We search 15 cadmium-doped crystals for one with a change in volume per atom of 2.18 % to within 0.10 %. Candidates are calculated one after another using r2SCAN in VASP 6.6.1. Earlier calculations provide the distance to the site's neighbours for every candidate. These values are collected below.

| candidate | crystal structure | defect | mean distance to neighbours (Å) |
|---|---|---|---|
| GaN | zinc blende | Cd-doped, cell of 32 atoms | 2.181 |
| Ba2AgSb | Heusler | Cd-doped, cell of 32 atoms | 3.682 |
| LaTl3 | Cu3Au type | Cd-doped, cell of 32 atoms | 3.406 |
| GaInTe2 | R-3m | Cd-doped, cell of 28 atoms | 3.038 |
| AlIn3O6 | R3 | Cd-doped, cell of 40 atoms | 2.296 |
| Al3Ga2InSb6 | P3m1 | Cd-doped, cell of 36 atoms | 2.789 |
| AlGa3SbAs3 | Amm2 | Cd-doped, cell of 32 atoms | 2.632 |
| Ca3PbO | Pm-3m | Cd-doped, cell of 40 atoms | 3.426 |
| Tl2SnAs2S6 | P-3 | Cd-doped, cell of 33 atoms | 2.535 |
| SrAlSi | P-6m2 | Cd-doped, cell of 24 atoms | 2.532 |
| Sc2AlInN4 | Pmm2 | Cd-doped, cell of 32 atoms | 2.385 |
| Ga2In2Sb3As | Cm | Cd-doped, cell of 32 atoms | 2.762 |
| Y4As2S3 | P-6m2 | Cd-doped, cell of 27 atoms | 2.710 |
| Mg2InCuS4 | I-42m | Cd-doped, cell of 32 atoms | 2.547 |
| AlRh3 | P6_3/mmc | Cd-doped, cell of 24 atoms | 2.747 |

Among cadmium-doped crystals, a larger distance to the site's neighbours has mostly gone together with a smaller change in volume per atom in earlier results, and the choice of candidates is guided by this.

For Cd-doped Tl2SnAs2S6, the first candidate, the change in volume per atom comes out as 0.75 %. This is too low, so a crystal with a smaller distance to the site's neighbours comes next: Cd-doped AlIn3O6, whose distance to the site's neighbours is 2.296 Å. It gives 0.46 %. The result for Cd-doped AlIn3O6 moved away from the target, against the rule of thumb, so the distance to the site's neighbours is not all that counts. The search continues. Since the result is too low, the next candidate should have a smaller distance to the site's neighbours. We choose Cd-doped GaN, with 2.181 Å, and obtain 2.22 %. No further crystals need to be examined, since this one meets the target within the tolerance.